A mean nearest-neighbour distance of 2.1321 Å, within 0.0010 Å, was sought for PbO2 (rutile) by varying the thickness of a film with (100) faces. All runs were performed with N12 in VASP. Results can be obtained at 5, 7.5, 10 and 12.5 Å, and at no other settings.

A first run was made at 5 Å and gave 2.1216 Å. With the first run placed at the end of the range and its value found to be too low, the settings on one side were excluded. The calculation at 7.5 Å followed and gave 2.1327 Å. As this falls within the tolerance, no further settings were examined.